I am looking for a crystal among 14 films that contain selenium whose ionisation energy is 3.575 eV, give or take 0.060 eV. Each candidate is calculated separately with r2SCAN in VASP 6.6.1. The candidates and their mean nearest-neighbour distances, taken from earlier calculations, are listed below.

```
candidate,crystal structure,film,mean nearest-neighbour distance (Å)
CsYHgSe3(110),Cmcm,4.1 Å,2.755
MnSeO3(100),Pnma,6.0 Å,1.793
Cd2TeSe(11-20),P3m1,4.4 Å,2.633
ZnAlAsSe(11-20),R3m,6.0 Å,2.402
HfSe(11-20),WC type,7.0 Å,2.634
Mg3HgSe2S2(11-20),P3m1,6.2 Å,2.454
SrMgSe2(110),P4/mmm,14.8 Å,2.831
Pb3Se2S(11-20),P-3m1,4.3 Å,2.772
Zn2TeSe(11-20),P3m1,4.2 Å,2.424
BeSe(110),zinc blende,9.2 Å,2.191
InAgSe2(11-20),P3m1,8.6 Å,2.562
Ag4TeSe(010),Pc,4.3 Å,2.552
GaCuSe2(110),I-42d,5.9 Å,2.362
MgPb2Te2Se(110),I4mm,6.3 Å,2.829
```

Earlier results for films that contain selenium show that those with a larger mean nearest-neighbour distance mostly have a lower ionisation energy. This relation guides the choice among the candidates.

For MnSeO3(100), the first candidate, I get 5.799 eV. That is too high, so the next candidate should have a larger mean nearest-neighbour distance. I chose HfSe(11-20), whose mean nearest-neighbour distance is 2.634 Å. It gives 3.570 eV. That matches the target of 3.575 eV, and the search ends after two runs.